**The minimum direct gap of RbLuAsI (R3m) as a function of pressure**

At which pressure does the minimum direct gap of RbLuAsI (R3m) reach 2.01 eV, within 0.02 eV? I answer this question with calculations using PBE+D3(BJ) in SIESTA. The available data are limited to the settings 0, 1, 2 and 4 GPa.

The first run, at 0 GPa, gives 2.10 eV.

I began at one end of the range of settings, and the result there was too high. All remaining candidates lie on the opposite side, so the second run uses 1 GPa. It gives 2.04 eV.

I continued in the same direction, to 4 GPa, since the previous step had not gone far enough. The result there is 1.82 eV.

The target thus lies between the results at 1 GPa and 4 GPa, so I tried 2 GPa, which lies between them. It gives 1.96 eV.

The search ends without a setting that satisfies the tolerance. I find the target of 2.01 eV enclosed by the results of the neighbouring settings 1 GPa and 2 GPa, yet both miss it by too much. The closest result is 2.04 eV, for 1 GPa. Interpolating linearly between the two, I estimate that the target would be reached at about 1.4 GPa.